# Finding a match in density among crystals that contain germanium

The question is which of 11 crystals that contain germanium has a density of 5.162 g/cm³, within 0.090 g/cm³. I calculated the density with PET-OMat-S in UPET, one candidate at a time. For each candidate, the mean atomic mass is already available:

| candidate | structure | mean atomic mass (u) |
|---|---|---|
| FeCu2GeS4 | I-42m | 48 |
| Hf2TiGeO8 | P2 | 50 |
| YScGe | I4/mmm | 69 |
| Ge5Sn | Imm2 | 80 |
| Si2GeN4 | I-42d | 26 |
| GeSn | P-6m2 | 96 |
| FeGe | P6_3/mmc | 64 |
| Pt3RuSiGe3 | Pm | 117 |
| ZnAl2GeN4 | Pm | 31 |
| V4Ge5Sn | Imm2 | 69 |
| Si3Ge3PbC | R3m | 65 |

The earlier results for crystals that contain germanium point to a trend: a higher mean atomic mass mostly goes along with a higher density. That's what guides the choice here.

The first calculation is for Si2GeN4. It gives 4.231 g/cm³. Too low. Moving to a higher mean atomic mass, the next candidate is ZnAl2GeN4 (31 u), which gives 4.593 g/cm³. That's below the target. Next is FeCu2GeS4, whose mean atomic mass is higher at 48 u, and it gives 4.263 g/cm³. FeCu2GeS4 went in the opposite direction to what the mean atomic mass suggested, so the mean atomic mass is only a rough guide. Since the result is below the target, I picked a crystal with a higher mean atomic mass, Si3Ge3PbC with 65 u, and got 5.248 g/cm³. This crystal fits 5.162 g/cm³, which means the search is over after four runs.